At which share of Ta replaced by Nb does the bulk modulus of Ta (bcc) reach 202 GPa, within 1 GPa? We answer this with PBEsol calculations in GPAW. Runs can be carried out only at 0, 25, 50, 75 and 100 %, with no intermediate settings.

A first calculation at 100 % returns 183 GPa. The first run used a setting at one end of the available range and gave a value below the target, so only settings on one side remain. The next run, at 50 %, gives 194 GPa. Linear estimation from the two latest runs gives about 14 %. The nearest available setting is 25 %, which returns 202 GPa. The search is complete after three runs, since this value matches the target within the tolerance.

The complete sequence of runs is given in the table below.

```
share replaced (%)  bulk modulus (GPa)
100                                183
50                                 194
25                                 202
```